The density of WMoSiN (Pmm2) is to be brought to 10.396 g/cm³, within 0.006 g/cm³, by adjusting the strain along [010] under uniaxial stress. All runs use PET-MAD-S 1.6 in UPET 0.3.1. Calculations are available only at the following settings: 0, +1, +2 and +3 %.

The first run, at +1 %, gives 10.435 g/cm³. At this stage the result is too high. It is known that stretching a crystal usually lowers its density. The search therefore moves to +3 %, where the value is 10.355 g/cm³. A straight line through the last two runs reaches the target at about +2.0 %. The nearest available setting, +2 %, gives 10.393 g/cm³. This meets the target within the tolerance. The search concludes after three runs.